### Strain along [100] under uniaxial stress as a means to set the volume per atom of GaAlAs2 (P-4m2)

At which strain along [100] under uniaxial stress does the volume per atom of GaAlAs2 (P-4m2) reach 22.381 Å³, within 0.010 Å³? We answer this with LDA calculations in VASP. The accessible settings are restricted to -1, -0.5, 0, +0.5 and +1 %.

We begin at 0 % and obtain 22.302 Å³. Because stretching a crystal usually gives it more volume, a value that is too low points to +1 %. It gives 22.414 Å³. From a straight line through the last two points, the target lies near +0.71 %. The run at +0.5 %, closest to it, yields 22.359 Å³. The search ends without a match. The target of 22.381 Å³ falls between the results for +0.5 % and +1 %, adjacent settings, yet neither is within tolerance. The nearest is +0.5 % (22.359 Å³). Interpolating linearly, the target would be reached at about +0.70 %.

The complete sequence of runs is given in the following table.

| strain (%) | volume per atom (Å³) |
|---|---|
| 0 | 22.302 |
| 1 | 22.414 |
| 0.5 | 22.359 |